# Volume per atom of Ti3GeO8 (C2) and the strain along [100] under uniaxial stress required for a given value

The volume per atom of Ti3GeO8 (C2) is to be brought to 21.82 Å³, within 0.04 Å³, by adjusting the strain along [100] under uniaxial stress. Each run is a PBEsol calculation in GPAW. Calculations are available at the following settings only: -3.6, -2.4, -1.2 and 0 %.

Starting at 0 %, one obtains 22.70 Å³. It is known that stretching a crystal usually gives it more volume. With the current value too high, the appropriate next setting is therefore -2.4 %, giving 22.11 Å³. Linear estimation from the last two runs suggests -3.6 %. Taking the nearest available setting, -3.6 %, one obtains 21.80 Å³. That result lies within the tolerance, and the search is complete.